I want to find which of 14 crystals that contain tantalum has a c-axis Drude plasma energy of 4.07 eV, within 0.20 eV. I calculate the c-axis Drude plasma energy one candidate at a time with r2SCAN in the unnamed code. The Fermi velocity of each candidate is known from earlier calculations:

| candidate | mean Fermi velocity (×10⁵ m/s) |
|---|---|
| TaCuIr2 (P4/mmm) | 6.01 |
| TaCo2Cu (P4/mmm) | 4.35 |
| TaPd2 (I4/mmm) | 4.63 |
| TaCu2 (P6/mmm) | 5.47 |
| Ta2Ru (I4/mmm) | 3.83 |
| TiTaSi (P3m1) | 3.88 |
| TiTaSi2 (R-3m) | 4.39 |
| TaAu2 (I4/mmm) | 4.22 |
| TaC (WC type) | 3.81 |
| TaN (NiAs type) | 4.99 |
| TaAl3 (I4/mmm) | 3.38 |
| TiTaAlRh (P4mm) | 3.04 |
| ZrTaC2 (P4/mmm) | 8.00 |
| TaNb3 (P4/mmm) | 5.01 |

In earlier results for crystals that contain tantalum, the Fermi velocity and the c-axis Drude plasma energy mostly rise together, with a higher Fermi velocity usually meaning a higher c-axis Drude plasma energy. This guides my choice. I start with TiTaAlRh, which gives 3.18 eV. To bring the value up I go to a higher Fermi velocity: TaAl3 at 3.38 ×10⁵ m/s gives 1.96 eV. Against the rule of thumb, TaAl3 takes the value further from the target. So the Fermi velocity is not the only factor, and the search continues. To bring the value up I go to a higher Fermi velocity: TaPd2 at 4.63 ×10⁵ m/s gives 4.19 eV. That matches the target of 4.07 eV, so the search ends here after three runs.